### Biaxial strain in the (0001) plane as a handle on the mean nearest-neighbour distance of GaInTeSe (R3m)

The goal is to find the biaxial strain in the (0001) plane at which the mean nearest-neighbour distance for GaInTeSe (R3m) comes to 2.584 Å, within 0.002 Å. I ran LDA calculations in CP2K at several settings. We can only run at -3, -2, -1 and 0 %, which means the closest match among those is the best we can report.

First run: 0 %, giving 2.607 Å. As the value is too high and stretching a crystal usually moves its atoms apart, the search shifts to −2 %. That run gave 2.590 Å. From the last two runs, a linear estimate gives about −2.7 %. The next run is at −3 %, the closest setting available, and it gives 2.581 Å. So the search ends without a match. The results for −3 % and −2 % bracket 2.584 Å, but both are outside the tolerance. The nearest is −3 % at 2.581 Å, and a linear interpolation suggests the target would be reached at about −2.7 %.